At which pressure does the mean nearest-neighbour distance of HfNi2Si2 (I4/mmm) reach 2.3755 Å, within 0.0020 Å? This question is answered by calculations with PET-OMat-S in UPET. Calculations can be carried out only at the following settings: 0, 3, 6 and 9 GPa.

A first calculation is made at 6 GPa. The result is 2.3632 Å. The value obtained so far is too low. Since pressure usually brings the atoms closer together, the next run uses 0 GPa, which gives 2.3870 Å.

A linear estimate from the last two runs places the target near 2.9 GPa. We therefore run at 3 GPa, the closest setting available, and obtain 2.3747 Å. Since this is within the tolerance, the search is complete.

All of the runs discussed so far are collected in the following table, in the order of execution.

| pressure (GPa) | mean nearest-neighbour distance (Å) |
|---|---|
| 6 | 2.3632 |
| 0 | 2.3870 |
| 3 | 2.3747 |